Calculations with PET-OMAD-S in UPET 0.3.1 search 13 crystals that contain tin for a formation energy of 0.724 eV/atom, within 0.040 eV/atom. One candidate is calculated at a time.

The following table shows the mean nearest-neighbour distance for each candidate, taken from earlier calculations.

```
candidate    structure  mean nearest-neighbour distance (Å)
GeSn2Te2Se2       C2/m                                2.809
Rb2SnCl6         Fm-3m                                2.696
Si5GeSn2          Pmm2                                2.423
Si8Ge3Sn            C2                                2.394
CdSnSbCl          Amm2                                2.948
Si4GeSn2C           Cm                                2.202
Si2GeSn             Cm                                2.430
Sn3Te2Se        I4/mmm                                3.027
Ge5Sn7            Pmm2                                2.648
Si4Ge4SnC         Imm2                                2.299
Be3Sn            P-6m2                                2.387
Li2Ga2SnAs        P3m1                                2.707
Si3SnC4             Cm                                1.802
```

In crystals that contain tin, the mean nearest-neighbour distance and the formation energy mostly move in opposite directions, as earlier results show. Those with a larger mean nearest-neighbour distance thus tend to have a lower formation energy. This guided the search. The first calculation, for Si5GeSn2, gives 0.087 eV/atom. The result is below the target. So the next candidate has a smaller mean nearest-neighbour distance: Si4GeSn2C, at 2.202 Å. It gives 0.255 eV/atom. This falls short of the target. Si3SnC4 is chosen next, since its mean nearest-neighbour distance of 1.802 Å is smaller. The result is 0.720 eV/atom. This crystal is therefore the one sought.